For ZnSe (R3m), the density depends on the biaxial strain in the (0001) plane. We look for the setting that gives 5.205 g/cm³, within 0.005 g/cm³, using Stillinger-Weber in LAMMPS. The available settings are limited to 0, +0.5, +1 and +1.5 %. Other settings cannot be computed.

Our first run is at 0 %. It yields 5.263 g/cm³. Here the result is too high. Since stretching a crystal usually lowers its density, we can tell where to look rather than guess. The next run uses +0.5 %, and it yields 5.232 g/cm³. Following the straight line through the last two runs leads to about +0.94 %. So the next run is at +1 %, which yields 5.203 g/cm³. This meets the target of 5.205 g/cm³ within the tolerance. The search took three runs.

The runs described so far are gathered below. Each row is one run, listed in the order in which it was made.

```
strain (%),density (g/cm³)
0,5.263
0.5,5.232
1,5.203
```